**Finding a crystal with a given ionisation energy among films with (101) faces**

This example searches among 11 films with (101) faces. The goal is an ionisation energy of 4.470 eV, within 0.100 eV. Each run calculates one candidate with PBE in CP2K. Structure relaxation was done earlier, with PBEsol.

We already know the band gap of every candidate from earlier calculations. The values are as follows.

```json
[
  {"candidate": "ZnGa2TeS3(101)", "crystal structure": "–", "film": "9 Å, Te at the surface", "band gap (eV)": 1.54},
  {"candidate": "Zr5Se2O8(101)", "crystal structure": "–", "film": "15 Å, Se at the surface", "band gap (eV)": 1.34},
  {"candidate": "BaZn2AsP(101)", "crystal structure": "–", "film": "8 Å, P at the surface", "band gap (eV)": 0.71},
  {"candidate": "ZnGa2S4(101)", "crystal structure": "–", "film": "9 Å, S at the surface", "band gap (eV)": 2.11},
  {"candidate": "Zr5S2O8(101)", "crystal structure": "–", "film": "15 Å, S at the surface", "band gap (eV)": 2.24},
  {"candidate": "InTe(101)", "crystal structure": "I4/mcm", "film": "8.1 Å", "band gap (eV)": 0.22},
  {"candidate": "ZrO2(101)", "crystal structure": "–", "film": "15 Å, O at the surface", "band gap (eV)": 3.68},
  {"candidate": "BaZn2As2(101)", "crystal structure": "–", "film": "8 Å, As at the surface", "band gap (eV)": 0.63},
  {"candidate": "Li3Mg4CuN4(101)", "crystal structure": "–", "film": "12 Å, Cu at the surface", "band gap (eV)": 1.25},
  {"candidate": "LiMgN(101)", "crystal structure": "–", "film": "12 Å, Li at the surface", "band gap (eV)": 1.32},
  {"candidate": "ZnGa2S3O(101)", "crystal structure": "–", "film": "9 Å, O at the surface", "band gap (eV)": 2.34}
]
```

Among films with (101) faces, a larger band gap mostly goes with a higher ionisation energy. This is known from earlier results, and it guides our choice. The search begins with ZnGa2S3O(101), which gives 6.475 eV. The result lies above the target. So we turn to BaZn2AsP(101), which has a smaller band gap of 0.71 eV. Its value is 4.437 eV. This is the crystal sought. We found it after two runs.